We look for the biaxial strain in the (001) plane at which NiB (Cmcm) has a volume per atom of 7.88 Å³, within 0.02 Å³, and run PBEsol calculations in VASP 6.6.1 to find it. The data set contains runs at 0, +1, +2 and +3 % only.

A first run at +1 % returns 7.93 Å³.
The value so far is too high. Since stretching a crystal usually gives it more volume, the search moves to 0 %, which gives 7.85 Å³.
No setting meets the target. The results at 0 % and +1 %, two neighbouring settings, bracket 7.88 Å³, but neither lies within the tolerance. The closest is 0 %, with 7.85 Å³, and a straight line between the two results reaches the target at about +0.4 %.